At which pressure the mean nearest-neighbour distance of CoNi3Si3Ge (Pm) comes to 2.286 Å, within 0.001 Å, is settled here by calculations with MACE-MPA-0 in MACE. Only the settings 0, 1.5, 3 and 6 GPa were available for the runs.

First, 0 GPa is tried, giving 2.295 Å. It is known that pressure usually brings the atoms closer together. With the present value too high, the next run therefore uses 1.5 GPa, which yields 2.290 Å. Drawing a straight line through the last two results puts the target at about 2.7 GPa, so the next run is at 3 GPa, the nearest setting available. It gives 2.286 Å. Since this result is close enough to the target of 2.286 Å, the search ends.